### Searching crystals of three elements for a target effective electron mass

We have 14 crystals of three elements and want one whose effective electron mass is 0.79 mₑ, give or take 0.03 mₑ. We calculate the effective electron mass for one candidate after another with LDA in VASP. The geometry comes from another method: we relax each crystal structure with PBEsol before computing anything else.

Earlier calculations already give the band gap of each candidate, so we list them here.

| candidate | structure | band gap (eV) |
|---|---|---|
| TaVO5 | Pmc2_1 | 1.661 |
| LaTaO4 | Pmn2_1 | 3.831 |
| Ge3Sn3N8 | Pm | 0.785 |
| Ga2HgSe2 | C2/m | 0.914 |
| Na2GeO3 | Cmc2_1 | 2.937 |
| Ga4InP5 | R3m | 1.012 |
| HfSnO4 | P2_1/m | 2.703 |
| Cd4SnS6 | Cc | 0.953 |
| La2Ti2O7 | Fd-3m | 2.822 |
| GaIn6P7 | R3m | 0.360 |
| LiScS2 | R-3m | 1.264 |
| In6WO12 | R-3 | 2.080 |
| Mg3Zn2O5 | R-3m | 2.418 |
| TaSbO5 | Amm2 | 1.171 |

Earlier results for crystals of three elements show that those with a larger band gap mostly have a larger effective electron mass. We use that to pick which candidate to try.

Our first calculation, for Cd4SnS6, gives an effective electron mass of 0.15 mₑ. Too low. We move to a larger band gap and take La2Ti2O7, whose band gap is 2.822 eV. It gives 0.88 mₑ. A straight line through the last two results puts the target at a band gap of about 2.592 eV. Of the crystals left, HfSnO4 comes nearest, at 2.703 eV, and gives 0.42 mₑ. Here the search comes up empty. The rule and the data so far tell us to look for a band gap between 2.703 eV and 2.822 eV. We go through the remaining candidates, and none of them lies there. Of all the results, the value for La2Ti2O7, 0.88 mₑ, comes nearest.